On the biaxial strain in the (0001) plane required for a prescribed volume per atom of ScInCu2O4 (P-3m1)

The aim is to identify the biaxial strain in the (0001) plane for which ScInCu2O4 (P-3m1) exhibits a volume per atom of 13.48 Å³ within 0.03 Å³. The calculations employ PBEsol as implemented in VASP. The available runs are restricted to settings of -1, 0, +1 and +2 %.

A first calculation is made at 0 %, giving 13.13 Å³. The value obtained so far is too low. Since stretching a crystal usually gives it more volume, the next run used +2 %, which gave 13.50 Å³. This falls within the tolerance, and the search is accordingly concluded. The interpolated setting for exactly 13.48 Å³ is approximately +1.89 %.